At which thickness of a film with (110) faces does the mean nearest-neighbour distance of InP (zinc blende) come to 2.528 Å, within 0.001 Å? This is answered with calculations using PBEsol in GPAW. The choice is limited to 4.2, 10.4, 16.6 and 22.9 Å, because runs were possible only at these settings.

The search begins at 22.9 Å, and the result there is 2.532 Å.

With the first run at the limit of the range and its value too high, only the settings on the far side were left to try. 10.4 Å came next and gave 2.525 Å.

Since the results at 10.4 Å and 22.9 Å are on opposite sides of the target, 16.6 Å is tried next and gives 2.528 Å.

The difference from the target is within the tolerance, and the search was complete after three runs.

The runs described so far are summarised below in the order in which they were made.

```
thickness (Å)  mean nearest-neighbour distance (Å)
22.9                                         2.532
10.4                                         2.525
16.6                                         2.528
```